### Search among crystals that contain scandium for a target shear modulus

Calculations with PET-OMAD-S in UPET are made for one candidate after another, to find which of 16 crystals that contain scandium has a shear modulus of 163.59 GPa within 6.00 GPa.

The volume per atom of every candidate is known from previous calculations and is tabulated as follows.

| candidate | structure | volume per atom (Å³) |
|---|---|---|
| Sc3Au2Rh | P-3m1 | 17.973 |
| MgScAg2 | Heusler | 18.405 |
| Sc2Ta2Al3GaSi4 | C2 | 15.989 |
| Y2ScAlN4 | P2/m | 12.053 |
| Sc4AlInSb6 | Cm | 33.666 |
| Y3Sc2AlN6 | P3m1 | 12.216 |
| ScAlIr2 | P4/mmm | 14.709 |
| Sc3AlN4 | I4/mmm | 10.523 |
| Y3Sc4N7 | Cm | 12.516 |
| YSc3S4 | Pm-3m | 17.982 |
| ScHfTi2Si4 | Pm | 15.774 |
| Sc2Zn2P2C | P-6m2 | 16.546 |
| ScZrN2 | P4/mmm | 11.424 |
| Sc2GaC2 | I4/mmm | 13.412 |
| Sc4AlGa3N8 | Pm | 12.418 |
| ScB2 | P6/mmm | 9.828 |

For crystals that contain scandium, previous results indicate that the shear modulus is mostly lower where the volume per atom is larger. Candidates are chosen accordingly. The search begins with YSc3S4. Its shear modulus is calculated as 51.94 GPa. This is too low, so a crystal with a smaller volume per atom is taken next: ScB2, whose volume per atom is 9.828 Å³. It gives 181.15 GPa. By a linear estimate from the last two results, the target corresponds to a volume per atom of about 10.936 Å³. The nearest remaining candidate is Sc3AlN4, at 10.523 Å³. It gives 163.12 GPa. This crystal is the one sought, and the search ends here.